At what pressure does Sc (hcp) have a lattice parameter c of 4.86 Å, within 0.01 Å? LDA runs in GPAW are used to find out. The available settings are 0, 2, 4 and 6 GPa, and nothing in between can be run.

Starting at 0 GPa yields 5.01 Å. The value so far is too high. Since pressure usually shortens the lattice parameters, the next setting is 4 GPa. It gives 4.90 Å. Drawing a straight line through the last two results puts the target at about 5.5 GPa. The run at 6 GPa, the nearest setting, gives 4.86 Å. Here the search ends, since the result is within the tolerance.